A search among crystals of two elements for a wanted value of minimum direct gap

To find a minimum direct gap of 1.22 eV, within 0.20 eV, among 11 crystals of two elements, I ran HSE06 calculations in the unnamed code for one candidate after another. The table below gives the volume per atom of the candidates, taken from earlier calculations.

```
candidate,volume per atom (Å³)
ZrO2 (P4_2/mnm),12.751
GeN2 (Pa-3),8.418
SnTe (R3m),32.827
Mg3N2 (P6_3/mmc),12.464
GeSe2 (I-42d),28.663
Ca2C (antifluorite),20.549
SiO2 (C222_1),15.491
Y2O3 (P-3m1),13.450
CdO (R3m),16.324
CdTe (wurtzite),35.368
ZrS2 (Fd-3m),23.766
```

For crystals of two elements, previous results indicate that the volume per atom and the minimum direct gap tend to move in opposite directions: where the volume per atom is larger, the minimum direct gap is mostly smaller. This informs the order of candidates.

For the first candidate, GeN2, the minimum direct gap comes out as 4.50 eV. That is too high, so the next candidate should have a larger volume per atom: ZrS2, at 23.766 Å³. It gave 1.24 eV. That matches the target of 1.22 eV, so this crystal is the one looked for.